At which biaxial strain in the (010) plane the band gap of Ta2NbSbO10 (Pm) comes to 1.655 eV, within 0.020 eV, is settled here by calculations with rev-vdW-DF2 in CP2K 2026.2. Structural relaxation had already been done with PBEsol, and the calculations use those structures. Within this work, runs are possible at 0, +1.5, +3 and +4.5 % and at no other settings.

Starting at 0 %, the calculation gives 1.778 eV. A value that is too high at an end of the range leaves just one direction to go. So the search moves to +3 %. This run gives 1.545 eV. From a straight line through the last two points, about +1.6 % should reach the target. Running at the nearest setting, +1.5 %, gives 1.658 eV. This is within the tolerance, so the search ends here.